Among 12 crystals that contain chlorine, one with a mean nearest-neighbour distance of 2.826 Å, within 0.030 Å, was sought by calculating candidates in sequence with VASP and PBEsol. The mean atomic mass of each candidate is already known and is listed below.

```json
[
  {"candidate": "K2YAuCl6", "structure": "Fm-3m", "mean atomic mass (u)": 57.68},
  {"candidate": "Sr10As5Br4Cl", "structure": "R-3m", "mean atomic mass (u)": 80.29},
  {"candidate": "Au2BrCl", "structure": "I4_1md", "mean atomic mass (u)": 127.32},
  {"candidate": "K2ReCl6", "structure": "Fm-3m", "mean atomic mass (u)": 53.01},
  {"candidate": "KAgCl2", "structure": "Cm", "mean atomic mass (u)": 54.47},
  {"candidate": "K2PdCl4", "structure": "P4/mmm", "mean atomic mass (u)": 46.63},
  {"candidate": "KHgCl3", "structure": "cubic perovskite", "mean atomic mass (u)": 69.21},
  {"candidate": "BaAlGaCl2O3", "structure": "P-62c", "mean atomic mass (u)": 44.12},
  {"candidate": "Cs3GaCl6", "structure": "Fm-3m", "mean atomic mass (u)": 68.12},
  {"candidate": "CsKPdCl4", "structure": "Imma", "mean atomic mass (u)": 60.03},
  {"candidate": "TlCl", "structure": "CsCl type", "mean atomic mass (u)": 119.91},
  {"candidate": "Na6HS2Cl", "structure": "C2", "mean atomic mass (u)": 23.85}
]
```

Earlier results for crystals that contain chlorine show that those with a higher mean atomic mass mostly have a larger mean nearest-neighbour distance, and I used this to guide the choice.

A first calculation for KAgCl2 gave 2.642 Å. This is too low, so I turned to a crystal with a higher mean atomic mass: Cs3GaCl6, whose mean atomic mass is 68.12 u. It gave 2.757 Å. I estimated the required mean atomic mass at about 76.31 u with a straight line through the last two points. Sr10As5Br4Cl, at 80.29 u, was the closest match left and gave 3.102 Å. From the last two results, a linear estimate pointed to a mean atomic mass of about 70.55 u. Among the remaining candidates, KHgCl3 was closest, with 69.21 u, and its result was 2.834 Å. That places the crystal within the tolerance, and the search among the candidates ended there.